For Ba2ZnMoO6 (Fm-3m), we search for the pressure that gives a maximum zone-centre phonon frequency without LO shift of 798.1 cm⁻¹, with a tolerance of 4.0 cm⁻¹. The calculations use PBEsol in the unnamed plane-wave code. The available settings are 0, 4, 8, 12 and 16 GPa. Nothing in between can be computed.

Starting at 0 GPa, we obtain 776.4 cm⁻¹. The first run, at the outermost setting, gave a value that is too low. With that, the search can only move in one direction. Next comes 8 GPa, with a result of 821.6 cm⁻¹. From the last two runs, a linear estimate puts the target at roughly 3.8 GPa. We run at 4 GPa, as close as we can get, and obtain 799.8 cm⁻¹. That is close enough to 798.1 cm⁻¹, and the search ends after three runs.